Which of these 9 crystals of space group R3 has a volume per atom of 16.184 Å³, within 0.200 Å³? We find out by calculating one candidate after another with MACE-MPA-0 in MACE. For each candidate we already have the mean atomic mass:

```
candidate,mean atomic mass (u)
Li2TaVO6,34.18
GaCo4Ge3,65.42
ZnPbBi2O6,78.65
TiAlBi2O6,58.88
KLiNbBiO6,44.39
Ta2PbO6,73.90
Ga5InAs4P2,68.76
Zr4TeS3O4,54.39
Zn4SiGe3O12,34.97
```

Earlier results on crystals of space group R3 link the two properties. Where the mean atomic mass is higher, the volume per atom is mostly larger as well, and this guides which candidate to try.

First candidate: Ga5InAs4P2. Its volume per atom comes out at 23.735 Å³. Since that is too high, we pick a crystal with a lower mean atomic mass, namely Zn4SiGe3O12 at 34.97 u. It gives 9.645 Å³. A linear estimate puts the required mean atomic mass at about 50.65 u. Among the remaining crystals Zr4TeS3O4, at 54.39 u, is nearest. Its result is 16.261 Å³. With 16.261 Å³, Zr4TeS3O4 is within the tolerance. Done after three runs.